What biaxial strain in the (11-20) plane puts the mean nearest-neighbour distance of ScGaN2 (P3m1) at 2.0077 Å? Within 0.0020 Å is good enough. We try settings one by one with PBE in VASP. We can't pick any setting we like. We can run at -2, -1, 0, +1 and +2 %, and only there.

The first run is at +1 %, and it gives 2.0128 Å.

The last value was too high. We know stretching a crystal usually moves its atoms apart. That tells us the side to search. -1 % is next, and it gives 1.9968 Å.

The straight line through the last two results reaches the target near +0.4 %. So next is 0 %, the closest we have. That gives 2.0067 Å.

That is inside the tolerance. We end the search after three runs.